**Selection of a crystal with a target band gap from crystals that contain lutetium**

The question is which of 11 crystals that contain lutetium has a band gap of 2.16 eV, within 0.20 eV. Candidates were calculated one after another with PBE using SIESTA 5.4.2.

For each candidate, the mean nearest-neighbour distance is known from previous calculations and is shown in the table below.

| candidate | mean nearest-neighbour distance (Å) |
|---|---|
| LuSc2AlO6 (R3) | 2.0126 |
| LuYF6 (P2/m) | 2.2397 |
| LuN (P6_3/mmc) | 2.2679 |
| LuMgScO4 (I4mm) | 1.9465 |
| LuScF6 (P-3m1) | 2.1577 |
| LuGaO3 (R3c) | 2.0161 |
| LuHg (CsCl type) | 3.1102 |
| LuN (rock salt) | 2.3840 |
| LuScO3 (I4/mcm) | 2.1639 |
| LuGaO3 (P6_3/mmc) | 2.0168 |
| Lu2CoRu5B4 (Cmmm) | 2.2938 |

In the search, use was made of the tendency, seen in earlier results for crystals that contain lutetium, of a larger mean nearest-neighbour distance to go mostly with a smaller band gap.

A value of 0.00 eV was obtained for the first candidate, Lu2CoRu5B4. Too low a result led to the choice of a crystal with a smaller mean nearest-neighbour distance, namely LuGaO3 (P6_3/mmc) (2.0168 Å), which yielded 2.11 eV. Since the result corresponds to the target of 2.16 eV, this crystal was taken as the one sought.